Matching a target ionisation energy within a set of films that contain tin

Which of 9 films that contain tin has an ionisation energy of 5.13 eV, within 0.04 eV? We calculate the ionisation energy with r2SCAN in the unnamed code, one candidate after another. The crystal structures come from an earlier relaxation with PBE. Previous calculations already determine the band gap for every candidate, which the table summarises.

| candidate | crystal structure | film | band gap (eV) |
|---|---|---|---|
| SnO2(0001) | P3_221 | 6.4 Å | 1.89 |
| GeSn2Te2Se(11-20) | P3m1 | 8.7 Å | 0.90 |
| HgSnCO(11-20) | R3m | 7.2 Å | 0.85 |
| Ge2Sn2C(010) | Cm | 7.9 Å | 0.21 |
| Ge3Sn(11-20) | R3m | 10.6 Å, H-capped | 0.65 |
| Si3Ge2Sn2C3(11-20) | R3m | 3.6 Å | 0.91 |
| ZnSnN2(100) | Pca2_1 | 8.9 Å | 0.25 |
| Sn4PbTe4Se(110) | I4mm | 9.6 Å | 0.65 |
| GeSn(001) | Pmma | 6.3 Å, H-capped | 0.82 |

The choice follows a trend from earlier results for films that contain tin: where the band gap is larger, the ionisation energy is mostly higher as well.

For the first candidate, Ge3Sn(11-20), the calculation yields 4.57 eV.

The result is too low. A larger band gap points to HgSnCO(11-20), with 0.85 eV, and the calculation gives 5.50 eV.

The last two results, joined by a straight line, point to a band gap of about 0.77 eV. Among the candidates left, GeSn(001) with 0.82 eV is nearest, and its result is 5.10 eV.

This crystal is the one the search looks for, so it ends here.